**Locating the share of Ir replaced by Co that sets the shear modulus of Ir (fcc)**

We searched for the share of Ir replaced by Co at which the shear modulus of Ir (fcc) equals 147.82 GPa to within 6.00 GPa. All runs used PET-OMat-S as implemented in UPET 0.3.1. Calculations are available only at 0, 25, 50, 75 and 100 %.

The starting point was 25 %, which gave 167.92 GPa.

The result exceeded the target. A second run at 50 % was needed to see which way to move, and it gave 146.66 GPa.

This meets the tolerance. In total, the search required two runs.